One at a time, 12 crystals of space group P2/m are calculated with PBEsol in Quantum ESPRESSO 7.5 until one shows a density of 8.457 g/cm³, within 0.200 g/cm³.

For every candidate the mean atomic mass is already known, as listed below.

| candidate | mean atomic mass (u) |
|---|---|
| V6CN5 | 32.31 |
| YSc2Al3N6 | 28.65 |
| Zr6HfRuN8 | 58.69 |
| FeNi2 | 57.74 |
| Li4LaNbN4 | 31.56 |
| FeCoSb4 | 100.30 |
| SrNb2C2 | 59.49 |
| HfTiO | 80.79 |
| SiP2C | 25.51 |
| Pb6TeSe2S3 | 135.41 |
| Ti3Ta2NbC6 | 55.87 |
| HfTi5N6 | 41.82 |

Earlier results for crystals of space group P2/m show that those with a higher mean atomic mass mostly have a higher density, which guides the choice among these candidates. The search starts with YSc2Al3N6, which gives 4.415 g/cm³. The value falls short, so the choice falls on a higher mean atomic mass: FeCoSb4 (100.30 u) yields 8.542 g/cm³. Since this is within the tolerance of the target value, this crystal is the one that was looked for, found after two runs.